The target is a band gap of 2.68 eV for GeO2 (rutile), with a tolerance of 0.02 eV. The setting varied is the pressure. Each run uses r2SCAN+rVV10 in VASP 6.6.1. Runs were possible only at the settings 0, 2, 4 and 8 GPa.

The starting point is 2 GPa. It gives 2.56 eV. The value falls short of the target. A second run at 4 GPa is needed to find the direction. It yields 2.67 eV. The result falls within the tolerance. In total, the search took two runs.